**Target Fermi velocity of ZrH2 (I4/mmm): scan over pressure**

The question was at which pressure the Fermi velocity of ZrH2 (I4/mmm) would come to 5.1 ×10⁵ m/s, with a tolerance of 0.1 ×10⁵ m/s. Calculations with PBE in VASP were used to answer it. Runs were limited to 0, 4, 8 and 16 GPa, and the answer was sought among these settings only.

The search began with a run at 0 GPa and a result of 4.3 ×10⁵ m/s. The first result, obtained at the end of the available range, was too low. Only one direction was left to search, and 8 GPa was tried next. It gave 4.8 ×10⁵ m/s.

The last two runs, joined by a straight line, pointed to about 12.8 GPa. The next run was therefore made at 16 GPa, the nearest available setting, and gave 5.1 ×10⁵ m/s. This was close enough to the target, and we stopped the search at that point.

Each run described above appears in the table that follows, in the order in which it was carried out.

| pressure (GPa) | mean Fermi velocity (×10⁵ m/s) |
|---|---|
| 0 | 4.3 |
| 8 | 4.8 |
| 16 | 5.1 |